For GaPt3 (Cu3Au type), we want a transverse strain of 0.20 % (within 0.05 %) and ask which strain along [111] under uniaxial stress gives it. Calculations with PBEsol in VASP were used to find out. The runs were limited to -1.5, -0.75, +0.75 and +1.5 %, so no other settings were available to us.

The run at +0.75 % comes out at −0.22 %. So far the value is too low. We know that a crystal that is stretched in one direction usually shrinks across it, so the next step was −1.5 %, which gave 0.48 %. The linear estimate from the last two runs is about −0.60 %. We used −0.75 %, the nearest available setting, which gives 0.23 %. That is within the tolerance, so the search stops here.